To find which of 10 films that contain titanium reaches a density of states near the Fermi level of 0.522 states/eV per atom within 0.030 states/eV per atom, candidates are calculated in turn with PBEsol in VASP 6.6.1. Previous calculations supply the mean nearest-neighbour distance of all candidates, as shown in the table below.

| candidate | crystal structure | film | mean nearest-neighbour distance (Å) |
|---|---|---|---|
| TiW6(110) | C2/m | 13.0 Å | 2.639 |
| Zr5Ti2Be3B5(11-20) | – | 8 Å, Ti at the surface | 2.111 |
| ZrTiNbN3(110) | I4mm | 4.4 Å | 2.108 |
| TiSiGe(100) | C2/m | 6.9 Å | 2.552 |
| HfTiAg(100) | I4mm | 6.1 Å | 2.779 |
| TiIrO4(010) | Cmmm | 6.5 Å | 1.907 |
| ZrTi(100) | Pmmn | 7.6 Å | 2.839 |
| Ti2ZnAg(110) | P4/mmm | 8.0 Å | 2.714 |
| HfTiSi(001) | Cmcm | 8.6 Å | 2.645 |
| ZrTiSi2(010) | P2_1/m | 3.7 Å | 2.519 |

In earlier results for films that contain titanium, candidates with a larger mean nearest-neighbour distance have mostly had a higher density of states near the Fermi level. This is used here to narrow the choice.

1. Starting with ZrTi(100), we obtain 1.332 states/eV per atom.
2. To bring the value down toward the target, we move to a smaller mean nearest-neighbour distance with ZrTiNbN3(110), whose mean nearest-neighbour distance is 2.108 Å. Its result is 0.545 states/eV per atom.

This crystal meets the requirement, and the search is complete after two runs.